For Si (diamond), the strain along [111] under uniaxial stress giving a volume per atom of 20.28 Å³, with a tolerance of 0.02 Å³, was searched for. The calculations were carried out at the PBE level using CP2K. Runs are available at -3, -2, -1 and 0 % only.

At -2 %, a value of 20.15 Å³ was obtained in the first run. A value that is too low has been obtained up to this point. Since stretching a crystal usually gives it more volume, the setting 0 % is selected next, and the result is 20.42 Å³. According to a straight line through the last two runs, the target lies at about -1.0 %. The closest setting available, -1 %, gave 20.29 Å³. The tolerance is met, and the search is concluded with three runs in total.

A record of the runs, in the order in which they were made, is given below.

```json
[
  {"strain (%)": -2, "volume per atom (Å³)": 20.15},
  {"strain (%)": 0, "volume per atom (Å³)": 20.42},
  {"strain (%)": -1, "volume per atom (Å³)": 20.29}
]
```